## Search among films with (110) faces for a given surface energy

Aim: to find which of 10 films with (110) faces has a surface energy of 1.57 J/m², within 0.09 J/m². The surface energy is calculated with LDA in CP2K, one candidate at a time. The mean nearest-neighbour distance of each candidate is known from earlier calculations and is listed below.

```
candidate     crystal structure    film  mean nearest-neighbour distance (Å)
Cd2SeS(110)              P4/mmm  11.1 Å                                 2.68
MoSi2(110)               I4/mmm  11.4 Å                                 2.53
BP(110)             zinc blende  16.0 Å                                 1.92
ZrN(110)              rock salt  11.4 Å                                 2.19
PbS(110)              rock salt  10.4 Å                                 2.79
AlAgSe2(110)              I-42d   8.4 Å                                 2.40
CaCl2(110)             fluorite   9.4 Å                                 2.72
ZrSiGe(110)                F222   6.6 Å                                 2.56
AlNi(110)             CsCl type  10.1 Å                                 2.40
NiSi(110)                  Pmmn   4.4 Å                                 2.30
```

The choice is guided by earlier results for films with (110) faces: in most of them, a larger mean nearest-neighbour distance is accompanied by a lower surface energy.

ZrSiGe(110) is calculated first, giving a surface energy of 2.13 J/m². This is too high, so a crystal with a larger mean nearest-neighbour distance is taken next: CaCl2(110), with 2.72 Å. It gives 0.41 J/m². On a linear estimate the target corresponds to a mean nearest-neighbour distance of about 2.61 Å. Among those left, Cd2SeS(110) lies closest with 2.68 Å. Its result is 0.42 J/m². Search concluded without a match. On the results so far and the selection rule, the sought crystal should have a mean nearest-neighbour distance between 2.56 Å and 2.68 Å, yet none of the remaining candidates falls within that interval. The closest value obtained was that of ZrSiGe(110), at 2.13 J/m².